### Finding the biaxial strain in the (010) plane at which MgCdW2O6 (Pmn2_1) reaches a target mean nearest-neighbour distance

We search for the biaxial strain in the (010) plane at which the mean nearest-neighbour distance of MgCdW2O6 (Pmn2_1) equals 2.014 Å within 0.001 Å, using PBEsol in VASP 6.6.1. Runs can only be done at -3.6, -2.4, -1.2 and 0 %. Nothing in between is available.

We start at 0 % and obtain 2.022 Å. So far the result is too high. It is known that stretching a crystal usually moves its atoms apart. This points to −1.2 % as the next setting, and it gives 2.014 Å. This meets the tolerance, which ends the search after two runs.